The task is to find, among 10 crystals that contain phosphorus, a crystal whose band gap is 1.43 eV within 0.06 eV. Each candidate is calculated in turn with LDA, using ABINIT. The crystal structures had been relaxed beforehand with PBEsol.

The mean atomic mass of each candidate is already known and is given in the table below.

\begin{tabular}{lr}
\hline
candidate & mean atomic mass (u) \\
\hline
InPO4 (P3\_121) & 35 \\
In2BiP (R3m) & 117 \\
NaZnP (half-Heusler) & 40 \\
MgSiP2 (I-42d) & 29 \\
In2SbP (R3m) & 96 \\
AlP (zinc blende) & 29 \\
Nb2AsP3 (Cm) & 59 \\
Li8PH2N (I-4) & 9 \\
W3Mo3B2P2 (Amm2) & 92 \\
InP (zinc blende) & 73 \\
\hline
\end{tabular}

Among crystals that contain phosphorus, a higher mean atomic mass has mostly gone with a smaller band gap in earlier results, and this guides which candidate to try. The first candidate is NaZnP, whose band gap comes out at 0.50 eV. To bring the value up, we move to Li8PH2N, whose mean atomic mass of 9 u is lower. Its result is 1.43 eV. That matches the target of 1.43 eV, so this crystal is the one sought.